The question here is what strain along [100] under uniaxial stress brings the density of TaW (Cmmm) to 18.52 g/cm³, to within 0.02 g/cm³. Calculations with PBEsol in CP2K 2026.2 answer it. The runs are limited to the following settings: -3, -1.5, 0, +1.5 and +3 %.

The first calculation, at 0 %, gives 18.36 g/cm³. The value so far is too low. Since stretching a crystal usually lowers its density, the next run goes to -3 %, which gives 18.53 g/cm³. This one is inside the tolerance, and the search ends with two runs. If one wanted exactly 18.52 g/cm³, interpolation points to about -2.82 %.